The aim is to find the pressure at which ZrCo6SiGe5 (P6mm) has a density of 8.71 g/cm³, within 0.04 g/cm³. The density is calculated with PBEsol in GPAW. Calculations are available only at 0, 2.5, 5 and 10 GPa.

A first calculation at 5 GPa gives 8.64 g/cm³. Given that pressure raises the density and that the present value is too low, the next run uses 10 GPa. Its result is 8.83 g/cm³. None of the available settings gives a result within the tolerance. The target 8.71 g/cm³ lies between the results of the neighbours 5 GPa and 10 GPa. The closer one is 5 GPa, at 8.64 g/cm³. A linear estimate places the target at about 6.8 GPa.